Using GPAW 26.7.0 with r2SCAN, we searched for the thickness of a film with (110) faces that brought the minimum direct gap of SrS (rock salt) to 2.683 eV, within a tolerance of 0.020 eV. Only the settings 4.2, 8.5, 12.7 and 16.9 Å were available for the calculations.

The first run, at 16.9 Å, gave 2.548 eV. Since the opening run at an outermost setting fell short of the target, the search continued on the one remaining side, with 12.7 Å, which yielded 2.683 eV. With this value within the tolerance, the search ended.